### Finding a target Fermi velocity among crystals of three elements

Among 13 crystals of three elements, the task is to find one with a Fermi velocity of 3.471 ×10⁵ m/s, within 0.300 ×10⁵ m/s. Candidates were run with PBE in GPAW, one by one. Earlier calculations give the following values of mean nearest-neighbour distance for the candidates.

| candidate | structure | mean nearest-neighbour distance (Å) |
|---|---|---|
| CrCuSe2 | R-3m | 2.5984 |
| HfNbN2 | P3m1 | 2.0567 |
| Al2FeRu | P4/mmm | 2.5448 |
| NbVN2 | P3m1 | 1.9133 |
| LiAl2Ir | Heusler | 2.6195 |
| MnFeCo2 | P4/mmm | 2.4700 |
| ZnIn2Ag | Heusler | 3.0476 |
| CaInAu2 | Heusler | 3.0578 |
| Mg2ZnPd | Heusler | 2.7958 |
| ZrNbGe2 | Immm | 2.6986 |
| TiNbSi2 | P-6m2 | 2.6794 |
| TaMoN2 | P3m1 | 1.9708 |
| LuGaIn2 | P4/mmm | 3.1370 |

For crystals of three elements, previous calculations suggest a simple rule: where the mean nearest-neighbour distance is larger, the Fermi velocity is mostly higher. The next candidate is picked accordingly.

The search begins with Mg2ZnPd, which gives 11.102 ×10⁵ m/s. Since the value is too high, the next candidate should have a smaller mean nearest-neighbour distance. That is TaMoN2, at 1.9708 Å, and it yields 2.817 ×10⁵ m/s. The last two results, joined by a straight line, suggest a mean nearest-neighbour distance of about 2.0359 Å. The nearest candidate still available is HfNbN2 at 2.0567 Å. It gives 2.776 ×10⁵ m/s. Contrary to the rule of thumb, HfNbN2 took the value further from the target. The mean nearest-neighbour distance is evidently not the only factor, so the search carries on. Since the value is too low, the next candidate should have a larger mean nearest-neighbour distance. That is MnFeCo2, at 2.4700 Å, and it yields 2.793 ×10⁵ m/s. The result lies below the target. We therefore moved to a larger mean nearest-neighbour distance and tried Al2FeRu (2.5448 Å), which gives 3.466 ×10⁵ m/s. So this is the crystal we were after, and no further candidates need checking.